We look for the biaxial strain in the (001) plane that brings the in-plane stress of TiWO5 (Pmn2_1) to 1.933 GPa. A deviation of 0.200 GPa is allowed. The method is PET-OMAD-S, in UPET 0.3.1. The choice of setting is limited to -1, -0.5, +0.5 and +1 %.

The first run is at +0.5 %. It gives 1.285 GPa.

So far the value is too low. Since more stretching needs more tensile stress, we move to +1 %. The result is 2.518 GPa.

The search ends without a match. 1.933 GPa falls between the results of the neighbouring settings +0.5 % and +1 %, but neither is within the tolerance. The closest is +1 %, at 2.518 GPa. Interpolating in a straight line gives about +0.76 %.